## Locating a target volume per atom among crystals that contain caesium

The search is for a crystal among 13 crystals that contain caesium whose volume per atom is 30.50 Å³, within 1.00 Å³. Candidates are calculated one at a time with SevenNet-l3i5 in SevenNet 0.13.0. The candidates and their known mean atomic masses are as follows.

| candidate | structure | mean atomic mass (u) |
|---|---|---|
| Cs4NbInBr12 | R-3m | 94.35 |
| CsRbHfCl6 | F-43m | 67.73 |
| Cs3NbAl2C3 | P-62m | 64.63 |
| Cs2TlBiCl6 | Fm-3m | 89.19 |
| CsKBr2 | P4/mmm | 82.95 |
| CsTi2InO6 | P4/mmm | 43.95 |
| Cs3ClO | P6_3/mmc | 90.04 |
| CsBi2 | cubic Laves | 183.62 |
| CsNbO3 | P4mm | 54.76 |
| Cs2ZrI3Br3 | R3m | 108.61 |
| CsLaNb2O7 | P4/mmm | 51.78 |
| CsGaTeSe | Pmm2 | 102.30 |
| CsLuS2 | R-3m | 93.00 |

Previous results for crystals that contain caesium show mean atomic mass and volume per atom rising mostly together, those with a higher mean atomic mass having a larger volume per atom. This guides the selection. First, Cs3ClO is calculated. Its volume per atom comes out as 38.41 Å³. Since the value is too high, Cs3NbAl2C3 is chosen next for its lower mean atomic mass of 64.63 u. It yields 22.54 Å³. A linear estimate from the last two results places the target near a mean atomic mass of 77.38 u. The closest remaining candidate is CsKBr2, at 82.95 u, which yields 38.40 Å³. The last two results, joined by a straight line, point to a mean atomic mass of about 73.82 u. The next candidate is CsRbHfCl6, whose mean atomic mass of 67.73 u comes closest, and it gives 33.12 Å³. Taken together, the results and the rule that guided the search place the wanted crystal at a mean atomic mass between 64.63 u and 67.73 u. None of the candidates not yet computed falls in this interval, so the search ends without a match. The closest result is that of CsRbHfCl6, at 33.12 Å³.